Candidates among crystals of three elements with a prescribed mean nearest-neighbour distance

Among 9 crystals of three elements, a crystal with a mean nearest-neighbour distance of 2.55 Å, within 0.03 Å, is sought. Calculations with r2SCAN in VASP 6.6.1 are carried out for one candidate after another.

The following table gives the known mean atomic mass of each candidate.

```
candidate,structure,mean atomic mass (u)
TaAlRu2,Heusler,103
Si5GeC4,Imm2,26
LiTiO3,P4mm,21
Ti3SnO8,C2/m,33
ZrSnO4,I-4m2,46
VWN2,Pmn2_1,66
LiBeAs,P6_3/mmc,30
Cu6RhIr,P-6m2,85
LaAlS3,R-3c,52
```

For crystals of three elements, earlier results indicate that the mean atomic mass and the mean nearest-neighbour distance mostly rise together. Candidates were therefore chosen on this basis.

The search begins with LiTiO3, which gives 1.92 Å. Since the value is too low, a candidate with a higher mean atomic mass is chosen. Cu6RhIr (85 u) gives 2.57 Å. The target 2.55 Å is thereby met, so this crystal was taken as the one looked for.